Search over biaxial strain in its plane for a chosen film height of MnBi2Te4 (single layer)

This search looks for the biaxial strain in its plane at which the film height of MnBi2Te4 (single layer) equals 10.70 Å within 0.03 Å. Each run is a PBEsol calculation in VASP. The workflow only runs at a fixed set of settings, so I can choose among 0, +1.5, +3 and +6 % and no other values.

Starting at +6 %, I get 10.05 Å. Run one was made at the extreme setting and fell short of the target. With the remaining settings all on one side, +3 % came next. Its result was 10.42 Å.

That moved toward the target without reaching it. I continue in the same direction to 0 % and get 10.77 Å. The target is between what 0 % and +3 % gave, so I go to +1.5 % in between and get 10.60 Å. The search ends without a match. The target of 10.70 Å lies between the results for 0 % and +1.5 %, two neighbouring settings, but neither result is within the tolerance. The closest is 0 %, with 10.77 Å. A straight line between the two results reaches the target at about +0.6 %.